# A search among chromium-doped crystals for a chosen gap between filled and empty levels

In this section I look among 11 chromium-doped crystals for one whose gap between filled and empty levels is 0.42 eV, to within 0.06 eV. Each candidate was calculated in turn with r2SCAN+rVV10, using the unnamed plane-wave code.

For each candidate I already have the distance to the site's neighbours from previous calculations, which the following table lists.

```
candidate  crystal structure                                                                defect  mean distance to neighbours (Å)
Cs2SnCl6               Fm-3m                                            Cr-doped, cell of 36 atoms                           2.3045
SiC                   P6_3mc                                            Cr-doped, cell of 48 atoms                           1.9453
MgO                rock salt                                            Cr-doped, cell of 54 atoms                           2.1457
ZnTe                wurtzite                                            Cr-doped, cell of 36 atoms                           2.6906
WMoTe2S2               P-6m2  Cr-doped, −1.6% biaxial strain in the (0001) plane, cell of 24 atoms                           2.3947
ZnS                   P6_3mc                                            Cr-doped, cell of 36 atoms                           2.3742
GaCuSe2                I-42d                                            Cr-doped, cell of 32 atoms                           2.5155
Cu2ZnSnS4              I-42m                                            Cr-doped, cell of 40 atoms                           2.3683
MoS2                P6_3/mmc                                            Cr-doped, cell of 24 atoms                           2.3243
WSe2                P6_3/mmc                                            Cr-doped, cell of 24 atoms                           2.4573
CaF2                fluorite                                            Cr-doped, cell of 24 atoms                           2.2894
```

Earlier results for chromium-doped crystals show that those with a larger distance to the site's neighbours mostly have a smaller gap between filled and empty levels. I use this to guide the choice of the next candidate.

The search starts with Cr-doped MoS2. Its gap between filled and empty levels is 0.66 eV. This is too high, so I turned to a crystal with a larger distance to the site's neighbours: Cr-doped WMoTe2S2, whose distance to the site's neighbours is 2.3947 Å. It gives 0.00 eV. A straight line through the last two results puts the target at a distance to the site's neighbours of about 2.3499 Å. Of the remaining candidates, Cr-doped Cu2ZnSnS4 comes nearest, at 2.3683 Å, and it gives 0.15 eV. In all, I made three runs in this search. On the evidence of those runs and of the rule by which candidates were chosen, the crystal I was seeking should have a distance to the site's neighbours between 2.3243 Å and 2.3683 Å, but no candidate left untried lies in that interval. The closest value among my results was 0.66 eV, obtained for Cr-doped MoS2.